For K2Te (antifluorite) I looked for the biaxial strain in the (001) plane that gives a density of 2.57 g/cm³, accepting a deviation of up to 0.01 g/cm³. The calculations were done with PBEsol in GPAW. The settings open to me are -2, -1, 0, +1 and +2 %. Nothing in between can be run.

Starting point: -2 %, with a result of 2.67 g/cm³. It is known that stretching a crystal usually lowers its density. The value I have is too high, so I stepped to -1 % on the appropriate side and obtained 2.63 g/cm³.

Since the change went the right way but fell short, the next setting is 0 %, further along. Result: 2.60 g/cm³. A linear estimate from the last two points puts the target near +1.0 %. I ran the closest setting, +1 %, and got 2.57 g/cm³. That meets the target within tolerance. I ended the search after four runs.

Below is a summary of each run mentioned so far, kept in the order they were made.

```
strain (%),density (g/cm³)
-2,2.67
-1,2.63
0,2.60
1,2.57
```